### Search among gallium-doped crystals that contain nitrogen for a target change in volume per atom

Among 12 gallium-doped crystals that contain nitrogen, I searched for one with a change in volume per atom within 0.10 % of 0.43 %, calculating the candidates one at a time with PBEsol in the unnamed plane-wave code. The following table shows, for every candidate, the distance to the site's neighbours known from earlier calculations.

```
candidate   crystal structure                      defect  mean distance to neighbours (Å)
ZnCN2                   I-42d  Ga-doped, cell of 48 atoms                            2.077
AgBC4N4                 P-43m  Ga-doped, cell of 40 atoms                            1.943
AlN                  wurtzite  Ga-doped, cell of 72 atoms                            1.942
NbN                 NiAs type  Ga-doped, cell of 48 atoms                            2.256
WN                   wurtzite  Ga-doped, cell of 36 atoms                            2.060
YScIn2N4                 R-3m  Ga-doped, cell of 32 atoms                            2.234
Y3InN4                 I4/mmm  Ga-doped, cell of 32 atoms                            2.410
Mg2InSbN4              Pmn2_1  Ga-doped, cell of 64 atoms                            1.979
CuPN2                   I-42d  Ga-doped, cell of 32 atoms                            1.893
ZnSiN2                  I-42d  Ga-doped, cell of 40 atoms                            1.993
SiGe3Sn2N8                 Cm  Ga-doped, cell of 28 atoms                            2.062
MgGeN2                 Pna2_1  Ga-doped, cell of 32 atoms                            1.933
```

I relied on a trend seen in earlier results for gallium-doped crystals that contain nitrogen: where the distance to the site's neighbours is larger, the change in volume per atom mostly falls.

I started with Ga-doped ZnCN2, which gives -0.29 %. The result lies below the target, so the next candidate was Ga-doped ZnSiN2, with a smaller distance to the site's neighbours of 1.993 Å. Its result is 0.75 %. The result lies above the target, so the next candidate was Ga-doped WN, with a larger distance to the site's neighbours of 2.060 Å. Its result is 0.42 %. I therefore take this crystal as the answer to the search, after three runs in total.